The aim is to find the share of Te replaced by S that brings the formation energy of WMoTe4 (single layer) to −0.49 eV/atom, with a tolerance of 0.03 eV/atom. Runs were done with SevenNet-l3i5 in SevenNet. The available settings are limited to 0, 25, 50, 75 and 100 %.

At 100 %, a value of −0.87 eV/atom is obtained.
A result that is too low at the edge of the range leaves only one direction open. Accordingly, 75 % was chosen next, giving −0.66 eV/atom.
A linear estimate from the last two runs puts the target at about 55 %. The closest setting available, 50 %, was used and gives −0.49 eV/atom.
The target of −0.49 eV/atom is thus met within tolerance, and the search stops here.